Here I looked for the share of Ca replaced by Sr that gives Ca4InBi (P4mm) a lattice parameter c of 8.6236 Å, allowing a deviation of 0.0200 Å. All runs used PBE in VASP 6.6.1. Since the calculations can only be done at 0, 37.5, 50, 87.5 and 100 %, the question really comes down to which of these settings gets closest.

The first run, at 37.5 %, gives 8.6625 Å. That is too high, and one run alone does not tell which way to go, so the second run is at 87.5 %. It gives 8.8878 Å. That step went the wrong way, so the next run is at 0 %, on the other side. It gives 8.5646 Å. The search ends without a match. The target of 8.6236 Å falls between the results for the neighbouring settings 0 % and 37.5 %, and both miss it by more than the tolerance. 37.5 % comes closest, with 8.6625 Å. Interpolating linearly, the target would be reached at roughly 23 %.